For GaIn3P4 (P-43m), the share of P replaced by Te is varied until the lattice parameter a is 5.8678 Å within 0.0200 Å. All runs use LDA in GPAW. Calculations can be run at 0, 6.25, 12.5 and 25 % only.

First run at 12.5 %: 5.8190 Å. Too low, with no direction known from one run. A second run at 0 % yields 5.7191 Å. That step went the wrong way. Reversing to 25 % gives 5.9194 Å. Between the neighbouring settings 12.5 % and 25 % the result passes 5.8678 Å without either coming within the tolerance. The nearest result is 5.8190 Å, for 12.5 %. A straight line between the two gives the target at about 18.6 %.